Sought is a crystal among 12 crystals that contain aluminium whose bulk modulus is 179.4 GPa (within 7.0 GPa). Candidates are calculated one after the other with PET-OMat-S, using UPET 0.3.1. The volume per atom of each candidate, known from earlier calculations, is listed in the table below.

<table>
<tr><th>candidate</th><th>structure</th><th>volume per atom (Å³)</th></tr>
<tr><td>TiAl2CoNi2</td><td>Amm2</td><td>12.636</td></tr>
<tr><td>Al4GaN5</td><td>R3m</td><td>10.873</td></tr>
<tr><td>Zn2AlCuSe4</td><td>I-42m</td><td>22.883</td></tr>
<tr><td>Y3Sc4AlN8</td><td>Pmmm</td><td>12.455</td></tr>
<tr><td>MnAlRu6</td><td>P4/mmm</td><td>13.616</td></tr>
<tr><td>Ti2AlW2C3</td><td>P3m1</td><td>12.051</td></tr>
<tr><td>AlGa7Sb8</td><td>P-4m2</td><td>30.043</td></tr>
<tr><td>ZnAlAsS</td><td>R3m</td><td>21.952</td></tr>
<tr><td>TiTaAl4</td><td>Amm2</td><td>16.031</td></tr>
<tr><td>CrAlMo4N6</td><td>R3</td><td>9.595</td></tr>
<tr><td>Al7Co</td><td>C2/m</td><td>15.085</td></tr>
<tr><td>Al9CdFeMo</td><td>P-6m2</td><td>16.846</td></tr>
</table>

Among crystals that contain aluminium, a larger volume per atom has mostly been found together with a lower bulk modulus in earlier results. The choice of the next candidate was guided by this.

The first candidate is Al7Co, for which 95.5 GPa is obtained.

The value lies below the target, and a candidate with a smaller volume per atom is taken: CrAlMo4N6 (9.595 Å³), which gives 310.7 GPa.

The linear estimate from the last two results is a volume per atom of about 12.945 Å³. The remaining candidate nearest to that is TiAl2CoNi2, at 12.636 Å³, and it gave 157.1 GPa.

Fitting a straight line to the last two results gives a volume per atom of about 12.195 Å³. So Ti2AlW2C3 is next, at 12.051 Å³. Its result is 209.3 GPa.

The result is above the target. Y3Sc4AlN8, whose volume per atom is larger (12.455 Å³), is calculated next, and 174.9 GPa is obtained.

The target of 179.4 GPa is met within the tolerance, so this crystal is the one that was looked for.